**Search over biaxial strain in the (0001) plane for a target volume per atom in MgCN2 (R-3m)**

We looked for the biaxial strain in the (0001) plane at which MgCN2 (R-3m) has a volume per atom of 11.781 Å³, to within 0.030 Å³, using PBE in SIESTA 5.4.2. Runs were only possible at -1.2, 0, +1.2 and +2.4 %.

The search began at 0 %. The result was 11.324 Å³. Because stretching a crystal usually gives it more volume and the last result was too low, the next setting followed directly: +1.2 %. Its run gave 11.554 Å³. Following a straight line through the last two points, the target should be reached near +2.4 %. We used +2.4 %, the nearest available setting, and obtained 11.783 Å³. This was within the tolerance, so the search ended after three runs.